This report tracks a search for the biaxial strain in the (0001) plane that brings the mean nearest-neighbour distance of WSe2 (P6_3/mmc) to 2.5432 Å within 0.0005 Å, using MACE-MPA-0+D3(BJ) in MACE. At present, runs can be done only at -0.5, 0, +0.5 and +1 %.

The first result, at 0 %, is 2.5398 Å.

The value so far is too low. Since stretching a crystal usually moves its atoms apart, the next run used +1 %, which gave 2.5461 Å.

By a straight line through the last two points, the target lies near +0.54 %. At +0.5 %, the closest available, the result is 2.5429 Å.

This is close enough to the target, and the search ends after three runs.